The in-plane stress of Ta2Co9Mo (R3m) should come to 8.901 GPa, within 1.000 GPa. I search over the biaxial strain in the (0001) plane, with LDA in SIESTA 5.4.2. I have no settings other than -1.6, -0.8, +0.8 and +1.6 % to work with.

I begin with −1.6 % and get −10.890 GPa. So far the result is too low. I know that more stretching needs more tensile stress. That points to −0.8 %, and there I got −5.299 GPa.

A linear estimate gives about +1.23 %. I take +1.6 %, the nearest setting, and get 8.976 GPa. This result is within the tolerance, so no further runs are needed.